Calculations with PBE in VASP, one candidate at a time, look for a lattice parameter a of 5.15 Å within 0.04 Å among 8 crystals with the rock-salt structure that contain molybdenum.

Already known mean atomic mass per candidate:

```
candidate	mean atomic mass (u)
BeMo	52.48
FeMo	75.90
GaMo	82.84
NdMo	120.09
TbMo	127.44
MoF	57.47
MoBi	152.47
MoSb	108.86
```

In earlier results for crystals with the rock-salt structure that contain molybdenum, mean atomic masses and lattice parameters a mostly rise together: a higher mean atomic mass usually means a larger lattice parameter a. This guides the choice. For TbMo, the first candidate, lattice parameter a is 5.52 Å. The value is above the target, so the next candidate has a lower mean atomic mass. This is MoSb (108.86 u), which gives 5.52 Å. The result is too high, which points to a lower mean atomic mass. The next candidate is therefore GaMo, with a mean atomic mass of 82.84 u, and it gives 5.13 Å. This crystal is the one looked for, and the search ends here.